# Tuning the maximum atomic spin moment of MnCoNi6 (P4/mmm) by biaxial strain in the (001) plane

Looking for the biaxial strain in the (001) plane that gives MnCoNi6 (P4/mmm) a maximum atomic spin moment of 3.182 μB (within 0.005 μB). Using LDA in SIESTA 5.4.2. Relaxation was done separately, with PBEsol. The available settings are -1.6, -0.8, 0, +0.8 and +1.6 %. Nothing in between can be run.

First run at 0 %: 3.159 μB. Too low. One run does not show which way to go. Second run at +0.8 %: 3.184 μB. That is within the tolerance. We stop here.